## Crystals of space group R3m: finding a crystal by its band gap

Which of these 8 crystals of space group R3m reaches a band gap of 1.84 eV? A miss of up to 0.10 eV is allowed. We compute the band gap of one candidate after another, using PBE0@PBE in GPAW. Before these calculations, each crystal structure had been relaxed with PBE+D3(BJ).

The table below gives the known mean atomic mass of each candidate.

| candidate | mean atomic mass (u) |
|---|---|
| Mg2PBr | 39.87 |
| WS2 | 82.65 |
| RbNaBr2O8 | 33.02 |
| RbNaI2O8 | 40.85 |
| Mo4Se7S | 80.72 |
| Al2SeS | 41.25 |
| LiSbNF | 40.43 |
| RbNaCl2O8 | 25.61 |

Among crystals of space group R3m, a higher mean atomic mass mostly goes with a smaller band gap. We use this to choose the next candidate.

First up is RbNaI2O8, with a result of 5.21 eV. Too high. The next candidate should have a higher mean atomic mass. We take Mo4Se7S (80.72 u), which gives 1.84 eV. So this crystal is the one sought. We stop here.